Goal: the thickness of a hydrogen-capped film with (111) faces at which Si (diamond) has a minimum direct gap of 1.60 eV, within 0.01 eV. Calculations with PBEsol in VASP 6.6.1. The settings are limited to 9.5, 12.6, 15.8 and 18.9 Å.

Start at 18.9 Å, giving 1.57 eV. Value too low at the extreme setting of the first run. That leaves settings on one side only. Next: 12.6 Å, giving 1.66 eV. Target bracketed by 12.6 Å and 18.9 Å. Run at 15.8 Å, between them: 1.61 eV. This lies within tolerance. No further runs are needed.